The question was which isotropic strain gave YN (rock salt) a band gap of 0.54 eV, within 0.01 eV. It was answered with calculations using r2SCAN in the unnamed code. The set of settings at which runs could be made was restricted to -3, -2.5, -2, -1.5, -1, -0.5 and 0 %.

The search began at 0 %, which gave 0.58 eV. A value that was too high came from the first run, which had used the setting at the end of the range. The search therefore continued with −0.5 % on the only side left, and this run gave 0.56 eV. The last two runs, joined by a straight line, pointed to about −1.00 %. At −1 %, the closest available setting, the result was 0.53 eV. The tolerance was met at this point, and the search ended.